## Finding the biaxial strain in the (001) plane at which CuAgHgI4 (P222) reaches a target density

Here is how I found the biaxial strain in the (001) plane at which CuAgHgI4 (P222) has a density of 5.89 g/cm³, to within 0.01 g/cm³. All runs were done with PET-MAD-S 1.6 in UPET 0.3.1. The settings open to us are -2, -1, 0, +1 and +2 %, and no other values can be run.

My starting point was 0 %, and the result there was 5.82 g/cm³.

Since the value was too low and stretching a crystal usually lowers its density, the sensible next step was -2 %. It gave 5.88 g/cm³.

Since this lies within the tolerance, the search was complete after two runs.